**Controlling the c-axis lattice thermal conductivity at 300 K of TiO2 (I4_1/amd) by biaxial strain in the (110) plane**

At what biaxial strain in the (110) plane does the c-axis lattice thermal conductivity at 300 K of TiO2 (I4_1/amd) reach 4.5 W/(m K) within 0.1 W/(m K)? Runs with PET-MAD-S 1.6 in UPET settle this. Calculations are available only at 0, +1.5, +3 and +4.5 %, so the answer must be chosen from these settings.

A first calculation at 0 % yields 4.8 W/(m K).

The value from the first run, made at a limiting setting, exceeds the target. The search therefore continues on the only side left, where +1.5 % gives 4.5 W/(m K).

The result is within the tolerance, which ends the search after two runs.